**Identifying a crystal with a specified band gap among crystals that contain indium**

A search was undertaken among 9 crystals that contain indium for a band gap of 1.97 eV, within 0.08 eV. Candidates are treated individually, with r2SCAN in VASP 6.6.1. The geometries were not relaxed in the present calculations. They had been relaxed earlier with PBEsol. Each candidate's mean atomic mass, known beforehand, is given in the following table.

| candidate | mean atomic mass (u) |
|---|---|
| AlGaInBP4 (Cm) | 43.3 |
| InPN2 (P3m1) | 43.5 |
| ScNbInC (P-6m2) | 66.2 |
| In2Ni2Au (P3m1) | 108.8 |
| Ga2InBN4 (Cm) | 40.1 |
| InAuO2 (P6_3/mmc) | 85.9 |
| In4Si3O12 (I-43d) | 38.7 |
| Y2ScInO6 (R3) | 43.4 |
| In8Te3SO8 (P4/mmm) | 73.1 |

Within crystals that contain indium, earlier results suggest that the band gap is mostly smaller where the mean atomic mass is higher. The candidates are chosen with this in mind.

The search started from ScNbInC, for which the calculated band gap is 0.00 eV. The result lies below the target. Accordingly, In4Si3O12 was selected, whose mean atomic mass of 38.7 u is lower. Its calculation yielded 1.99 eV. This identifies the crystal sought, and no further candidates need to be examined.